# Setting biaxial strain in the (001) plane to reach a chosen volume per atom in TiRu3O8 (P2/m)

This brief records a search for the biaxial strain in the (001) plane that brings the volume per atom of TiRu3O8 (P2/m) to 10.289 Å³, to within 0.009 Å³, using PBEsol as implemented in the unnamed code. Calculations are available only at the following settings: -3, -2, -1 and 0 %.

The run at -3 % returns 10.169 Å³.

At this stage the result is too low. It is known that stretching a crystal usually gives it more volume. The search therefore moves to -1 %, where the value is 10.292 Å³.

This meets the target within the tolerance. The search concludes after two runs.

An interpolation between the runs places the exact value of 10.289 Å³ at approximately -1.05 %.